The aim is a minimum optical phonon frequency of 84.84 cm⁻¹ for Si3Ge (R3m), with a tolerance of 0.40 cm⁻¹. The required pressure is located by a series of PBEsol calculations in VASP. The settings considered here are restricted to 0, 1, 2, 3 and 4 GPa.

A first calculation at 1 GPa gives 87.75 cm⁻¹.

This value is too high, and a single run does not show in which direction to proceed, so a second run is made at 3 GPa. It gives 82.99 cm⁻¹.

From a straight line through the two most recent results, the target is expected at about 2.2 GPa. The run is made at 2 GPa, the nearest available setting, and gives 85.09 cm⁻¹.

The result is therefore sufficiently close to the target of 84.84 cm⁻¹, and no further runs were needed.